Worked exercise: screening caesium-doped crystals for a given gap between filled and empty levels

The target was a gap between filled and empty levels of 2.02 eV, with a tolerance of 0.20 eV, and the candidates were 13 caesium-doped crystals. Each run used PBE in VASP and covered a single candidate. From earlier calculations, the change in volume per atom was available for all candidates, as shown here.

\begin{tabular}{lrrr}
\hline
candidate & crystal structure & defect & change in volume (\%) \\
\hline
KNaTiF6 & F-43m & Cs-doped, cell of 36 atoms & 2.56 \\
RbNaH2 & P4/mmm & Cs-doped, cell of 32 atoms & 2.26 \\
RbScCdN2 & P-4m2 & Cs-doped, cell of 30 atoms & 0.96 \\
Ba2ZrHfO6 & Fm-3m & Cs-doped, cell of 40 atoms & 0.60 \\
RbLuSe2 & R-3m & Cs-doped, cell of 28 atoms & 0.98 \\
BaSrO2 & P4/mmm & Cs-doped, cell of 32 atoms & 0.82 \\
Ba2SrZr3O9 & P-3m1 & Cs-doped, cell of 30 atoms & 0.88 \\
K2MgZnF6 & Fm-3m & Cs-doped, cell of 30 atoms & 2.34 \\
BaTiO3 & R3m & Cs-doped, −1.6\% biaxial strain in the (0001) plane, cell of 35 atoms & 0.64 \\
BaMg2Bi2 & P-3m1 & Cs-doped, cell of 30 atoms & 1.50 \\
K2AgAs & Cmcm & Cs-doped, cell of 32 atoms & 1.71 \\
Rb2KGaF6 & Fm-3m & Cs-doped, cell of 40 atoms & 4.65 \\
KNbSO2 & P4mm & Cs-doped, cell of 30 atoms & 2.89 \\
\hline
\end{tabular}

The choice was guided by earlier results for caesium-doped crystals: among them, a larger change in volume per atom mostly came with a larger gap between filled and empty levels.

A first run was made for Cs-doped K2AgAs, giving 1.04 eV. The value lay below the target, so the search moved to a larger change in volume per atom. For Cs-doped RbNaH2, with 2.26 %, the calculation gave 1.92 eV. The result was within the tolerance of the target, which identified this crystal as the one sought.